This search asks at which strain along [010] under uniaxial stress HfTa4C5 (C2/m) reaches a density of 14.25 g/cm³, within 0.01 g/cm³. UPET with PET-MAD-S 1.6 supplies the values. The available runs use -2.4, -1.6, -0.8 and 0 %, and nothing lies in between.

We start at 0 % and obtain 14.11 g/cm³. At this point the value is too low. The next run uses -1.6 %, because stretching a crystal usually lowers its density, and it gives 14.20 g/cm³. A straight line through the last two runs reaches the target at about -2.49 %. The nearest available setting is -2.4 %, and it gives 14.25 g/cm³. This lies within the tolerance, so the search stops after three runs.